We ask what share of Th replaced by Gd brings the density of ThFe3 (R-3m) to 11.05 g/cm³, allowing a deviation of 0.08 g/cm³. The answer is sought through calculations with PBEsol in the unnamed plane-wave code. It should be kept in mind that the available settings are restricted to 0, 33.3, 66.7 and 100 %, and no calculation can be performed between or beyond them.

At 66.7 %, the starting point, the result is 9.99 g/cm³. The result falls short of the target. With only one run it is not yet known which way the setting should change, so a second run follows at 100 %, and it yields 9.48 g/cm³.

This moved away from the target, so we turn to the other side and try 0 %, which gives 11.02 g/cm³. This meets the target 11.05 g/cm³ within the tolerance, which concludes the search after three runs.

The table below summarises the full sequence of runs just described, from the first to the last.

| share replaced (%) | density (g/cm³) |
|---|---|
| 66.7 | 9.99 |
| 100 | 9.48 |
| 0 | 11.02 |